Si7Ge (P-43m): which biaxial strain in the (001) plane gives a maximum zone-centre phonon frequency without LO shift of 555 cm⁻¹, to within 1 cm⁻¹? Calculations with Tersoff in LAMMPS 22 Jul 2025 should answer this. We are restricted to -3.6, -2.4, -1.2 and 0 %. Any other setting cannot be run.

The first calculation, at 0 %, comes out at 527 cm⁻¹. A value below the target at the end of the range leaves only one direction open. The run with −1.2 % comes next and gives 537 cm⁻¹.

A straight line through the last two runs reaches the target at about −3.4 %. Nearest available setting is −3.6 %, which gives 555 cm⁻¹. The run at −3.6 %, with 555 cm⁻¹, is close enough to 555 cm⁻¹. Total: three runs.

Summary of the runs above, earliest first.

```json
[
  {"strain (%)": 0, "max. phonon at Γ, no LO shift (cm⁻¹)": 527},
  {"strain (%)": -1.2, "max. phonon at Γ, no LO shift (cm⁻¹)": 537},
  {"strain (%)": -3.6, "max. phonon at Γ, no LO shift (cm⁻¹)": 555}
]
```